At which biaxial strain in the (001) plane does the mean nearest-neighbour distance of BaSnO3 (cubic perovskite) equal 2.279 Å, within 0.001 Å? Calculations with revPBE in SIESTA 5.4.2 settle it. The search is limited to -0.5, 0, +0.5 and +1 %. Runs cannot be made at any other setting.

A first calculation at 0 % gives 2.287 Å.

So far the result is too high. Since stretching a crystal usually moves its atoms apart, the search moves to -0.5 %. That run gives 2.279 Å. The target is met. The search ends here, after two runs.